## Search among films with (110) faces for a target electron affinity

Which of 13 films with (110) faces has an electron affinity of 0.922 eV, within 0.100 eV? I calculated the electron affinity with HSE06@PBE in GPAW 26.7.0, one candidate at a time. The crystal structures come from an earlier relaxation with PBEsol.

Earlier calculations give the band gap of all candidates, as listed below.

| candidate | crystal structure | film | band gap (eV) |
|---|---|---|---|
| Hg5Te3Se2(110) | – | 12 Å, Se at the surface | 0.72 |
| SrF2(110) | – | 8 Å, Sr at the surface | 7.57 |
| CsCl(110) | CsCl type | 17.2 Å | 5.69 |
| AlAgSe2(110) | I-42d | 4.2 Å | 3.50 |
| InAlSb2(110) | I-42d | 6.7 Å | 0.58 |
| SnC(110) | zinc blende | 3.6 Å, H-capped | 3.86 |
| LiAgTe(110) | half-Heusler | 4.6 Å | 2.25 |
| ZrO2(110) | I4_1/amd | 7.1 Å | 5.22 |
| PbTe(110) | rock salt | 13.7 Å | 1.15 |
| Na3Li2I5(110) | – | 11 Å, Li at the surface | 4.13 |
| Cs3I2Br(110) | P4/mmm | 12.5 Å | 4.59 |
| LiF(110) | rock salt | 9.9 Å | 8.07 |
| Na2PS3(110) | C2/m | 11.1 Å | 3.98 |

For films with (110) faces, earlier results indicate that a larger band gap mostly goes with a smaller value of electron affinity, and I chose the candidates with this in mind.

The first candidate is LiAgTe(110), and its electron affinity comes out as 2.606 eV. Too high, so I looked for a larger band gap and took ZrO2(110) (5.22 eV). The result is 1.897 eV. That is too high, so I turned next to a crystal with a larger band gap: SrF2(110), whose band gap is 7.57 eV. It gives 0.822 eV. I therefore take this crystal as the answer to the search, after three runs in total.